### Finding the biaxial strain in the (100) plane that gives HfTiPb2O6 (P4mm) a chosen minimum direct gap

We look for the biaxial strain in the (100) plane that gives HfTiPb2O6 (P4mm) a minimum direct gap of 3.896 eV, within 0.006 eV, using r2SCANh calculations in the unnamed plane-wave code. All geometries had first been relaxed with PBE, a different method from the one used here. The available runs cover -1.5, -0.75, 0, +0.75 and +1.5 % and nothing in between.

We start at 0 % and obtain 4.004 eV. That is too high, and a single run does not show which way to go, so a second run follows at −0.75 %. It gives 3.970 eV. A straight line through the last two runs reaches the target at about −2.38 %. The nearest available setting is −1.5 %, which gives 3.895 eV. With the target reached within the tolerance, no further runs are needed. In total the search took three runs.